# Tuning the lattice parameter a of ScB2 (P6/mmm) through the pressure

To find the pressure at which ScB2 (P6/mmm) attains a lattice parameter a of 3.1396 Å, within 0.0010 Å, we performed a series of r2SCAN calculations with the unnamed plane-wave code. Since runs are possible only at 0, 1.5, 3 and 6 GPa, the answer is restricted to these values.

Starting at 0 GPa, we obtain 3.1422 Å. It is known that pressure usually shortens the lattice parameters. As the current result was too high, this pointed to 3 GPa as the next setting, and the run there gave 3.1279 Å.

Since the target falls between the values obtained at 0 GPa and 3 GPa, we chose 1.5 GPa, which lies between them, and obtained 3.1349 Å. The search closed without success. Of the two adjacent settings 0 GPa and 1.5 GPa, whose results enclose the target of 3.1396 Å, 0 GPa comes nearer with 3.1422 Å, but still lies outside the tolerance, as does the other. Interpolating linearly between them gives about 0.5 GPa for the target.